## Which number of layers gives WSe2 (P6_3/mmc) the wanted band gap

At which number of layers does the band gap of WSe2 (P6_3/mmc) reach 1.14 eV, within 0.02 eV? This is answered with RPBE calculations in PySCF 2.15.1. Before these calculations, all structures were relaxed with rVV10. Calculations can be carried out only at the following settings: 1, 2, 3 and 4 layers.

At 2 layers, the first run gives 1.37 eV.

To find the direction, a second run is made at 4 layers, because the first value is too high. The result is 1.13 eV.

Here the result falls within the tolerance, which concludes the search.